Which of the crystals of space group P3m1 that contain tellurium has the wanted density

The aim is to find, among 10 crystals of space group P3m1 that contain tellurium, a crystal whose density is 4.510 g/cm³, to within 0.040 g/cm³. Candidates are calculated one after the other using CHGNet 0.3.0 in the chgnet package. For every candidate, the mean atomic mass is known in advance. Here it is:

```
candidate    mean atomic mass (u)
MgZn5Te3Se3                  80.9
Mg3TeSeS                     51.9
Zn3CdTe4                    102.4
Zn2CdTe3                    104.3
MgZnTe2                      86.2
WMoTeO9                      45.9
ZnCdTe2                     108.2
MgPbTeSe                    109.5
Zn2BeTeSe2                   70.9
MgCdTe2                      98.0
```

As a guide, earlier results show that crystals of space group P3m1 that contain tellurium with a higher mean atomic mass mostly have a higher density.

First up is Mg3TeSeS, with a result of 3.100 g/cm³.

The value falls short, so the search turns to MgCdTe2, whose mean atomic mass is higher at 98.0 u. Its result is 4.615 g/cm³.

Too high. Moving to a lower mean atomic mass, the next choice is MgZnTe2 (86.2 u), which yields 4.493 g/cm³.

The answer is MgZnTe2, at 4.493 g/cm³. It took three runs to get there.